## Dependence of the volume per atom of GaInP2 (Cm) on strain along [100] under uniaxial stress

This experiment determines, with PBE in VASP, the strain along [100] under uniaxial stress at which GaInP2 (Cm) has a volume per atom within 0.020 Å³ of 23.712 Å³. The available settings are limited to -0.75, 0, +0.75 and +1.5 %, and each run uses one of these.

Starting at 0 %, the calculation yields 23.569 Å³. At this stage the result is too low, and stretching a crystal usually gives it more volume. Setting +1.5 % is therefore run next. It gives 23.743 Å³. With the target lying between the results at 0 % and +1.5 %, a run at +0.75 % follows, returning 23.660 Å³. No setting meets the tolerance. The target of 23.712 Å³ lies between the results for the neighbouring settings +0.75 % and +1.5 %, but neither result is close enough. The nearer is +1.5 %, with 23.743 Å³. A straight line between the two results reaches the target at about +1.22 %.